Our question: at what biaxial strain in the (110) plane does the volume per atom of Ca2Ni2O5 (P4/mmm) reach 11.300 Å³, within 0.030 Å³? We answer it with PET-OMAD-S calculations in UPET 0.3.1. Runs are possible at 0, +1.2, +2.4 and +3.6 %, and at no other setting.

We start at 0 %. The result is 10.963 Å³. We are too low at the moment. Recall that stretching a crystal usually gives it more volume. This points us to +2.4 %, which gives 11.317 Å³. The result lies within the tolerance. The search is over after two runs.